**Finding the biaxial strain in the (0001) plane that gives LiTaO3 (R3c) the wanted minimum optical phonon frequency**

Let's find, for LiTaO3 (R3c), the biaxial strain in the (0001) plane at which the minimum optical phonon frequency is 137 cm⁻¹, allowing 1 cm⁻¹ either way. The calculations are done with PBEsol in VASP. Our options for the calculation are 0, +0.75, +1.5 and +2.25 %. Any answer has to be one of these.

First we try 0 %, which gives 141 cm⁻¹. Look at where we started: an end of the range, and the value was already too high. Only one direction is left, so we go to +0.75 %, which gives 137 cm⁻¹. Here the result is inside the tolerance, and the search is done after two runs.